Which of 15 crystals that contain cadmium has a minimum direct gap of 0.524 eV within 0.080 eV? Minimum direct gap is calculated one candidate at a time with HSE06 in VASP. Known formation energies of the candidates, taken from earlier calculations, are listed below.

```
candidate,structure,formation energy (eV/atom)
MgCdO2,R3m,-1.83
Zn4CdSe3S2,R3m,-0.85
Mg2CdHgTe4,P3m1,-0.73
CdSnO3,R3c,-1.47
CdCu2GeSe4,I-4,-0.46
In4CdP4S,R3m,-0.40
Zn4CdSe3S2,I-4m2,-0.85
NaInCd2Se4,I-42m,-0.84
Ga2CdSnAs4,I-42m,-0.32
InCd2AuSe4,I-42m,-0.57
InCd2AgSe4,I-42m,-0.66
CdAg2GeSe2S2,Fmm2,-0.41
MgZn3Cd2S6,P31m,-0.95
InCdAsTe,R3m,-0.43
InCd2CuSe4,I-42m,-0.67
```

For crystals that contain cadmium, earlier results link a higher formation energy mostly to a smaller minimum direct gap. The choice of candidates follows this.

First candidate: NaInCd2Se4, 1.886 eV. The value is above the target, so the next candidate has a higher formation energy. This is Ga2CdSnAs4 (-0.32 eV/atom), which gives 0.567 eV. Match found after two runs: this crystal meets 0.524 eV within tolerance.